Target band gap: candidates from crystals of two elements

We are looking for a crystal with a band gap of 3.72 eV, give or take 0.20 eV, among 13 crystals of two elements. Each candidate is calculated in turn with HSE12, using the unnamed plane-wave code. These runs used structures relaxed previously with r2SCAN. The mean atomic mass is available for all the candidates, as follows.

| candidate | structure | mean atomic mass (u) |
|---|---|---|
| AlN | R3m | 20.49 |
| AlN | NiAs type | 20.49 |
| RuO3 | P6_322 | 37.27 |
| Sc6O | P-31m | 40.82 |
| CaO2 | I4/mmm | 24.03 |
| Al2Ru | Fddd | 51.68 |
| AlN | wurtzite | 20.49 |
| CdO | rock salt | 64.20 |
| ZrO2 | P2_1/c | 41.07 |
| SnO2 | Pbcn | 50.24 |
| Pt2Ge | I4/mmm | 154.26 |
| Pt2Si | I4/mmm | 139.41 |
| Ti5Se4 | I4/m | 61.69 |

For crystals of two elements, earlier data show a smaller band gap mostly accompanying a higher mean atomic mass. That trend informs which candidate comes next.

A first run on ZrO2 returns a band gap of 5.71 eV. Above target, hence a candidate with a higher mean atomic mass: CdO, with 64.20 u, giving 1.33 eV. On a straight line through the last two results, the target would lie at a mean atomic mass of roughly 51.58 u. Among the remaining candidates Al2Ru comes closest, with 51.68 u. It gives 0.80 eV. Against expectation, Al2Ru lands further from the target. Mean atomic mass is evidently not the only factor, and the search continues. Since that is too low, SnO2 is run next for its lower mean atomic mass (50.24 u). It gives 3.67 eV. That matches the target of 3.72 eV. Search closed after four runs.